Using CP2K 2026.2 with PBEsol, runs at several settings were made to find the pressure at which the lattice parameter a of BaTiO3 (P4mm) is 3.972 Å, within 0.002 Å. Only the settings 0, 2, 4 and 8 GPa were available for the runs.

Starting at 0 GPa, the calculation returns 3.978 Å.

It is known that pressure usually shortens the lattice parameters. As the current value was too high, this pointed towards 4 GPa, and that run returned 3.959 Å.

A straight line through the last two runs reaches the target at about 1.3 GPa, so the next run was made at the nearest available setting, 2 GPa, which gives 3.969 Å.

Neither 0 GPa nor 2 GPa meets the tolerance, although the target of 3.972 Å lies between their results and the two settings are neighbours. The closest result is 3.969 Å, from 2 GPa. Drawing a straight line between both results gives about 1.3 GPa for the target.